### Picking a crystal by net spin moment per atom among crystals of space group Pm that contain platinum

The goal is a net spin moment per atom of 0.84 μB, within 0.07 μB. There are 15 crystals of space group Pm that contain platinum to choose from, and each is calculated with PBE in VASP only when needed. From earlier calculations, the mean nearest-neighbour distance is already known for each candidate:

```
candidate     mean nearest-neighbour distance (Å)
Fe3Ni5PdPt3                                 2.538
NiPt2RuSi4                                  2.400
Fe4CoNi4Pt                                  2.516
Co2Ni2PtSi3                                 2.325
Fe2CoNiPt3Rh                                2.621
Co2Ni8PdPt                                  2.459
V2NiPt3Si2                                  2.405
VCoPt2Si4                                   2.400
CoPtRu2Si4                                  2.382
V4CoNiPt2                                   2.566
FeCoNi8PdPt                                 2.466
Fe6Co2Ni3Pt                                 2.498
MnFe4Ni3Pt2                                 2.526
Fe2Ni8PdPt                                  2.476
MnFe4Co3Pt2                                 2.475
```

In earlier results for crystals of space group Pm that contain platinum, crystals with a larger mean nearest-neighbour distance mostly show a larger net spin moment per atom. That is the rule used here to select candidates. First, Fe3Ni5PdPt3 is calculated, giving 1.18 μB. The result is too high, so the search moves to a smaller mean nearest-neighbour distance. For Fe6Co2Ni3Pt, with 2.498 Å, the value is 1.77 μB. Against the rule of thumb, Fe6Co2Ni3Pt takes the result further from the target. Clearly mean nearest-neighbour distance is not the only factor, and the search continues. With the value above the target, NiPt2RuSi4 is chosen for its smaller mean nearest-neighbour distance of 2.400 Å. It yields 0.03 μB. Drawing a straight line through the last two results gives a mean nearest-neighbour distance of about 2.446 Å. The closest remaining candidate is Co2Ni8PdPt, at 2.459 Å, which gives 0.79 μB. That is within the tolerance, so this crystal is the answer, found after four runs.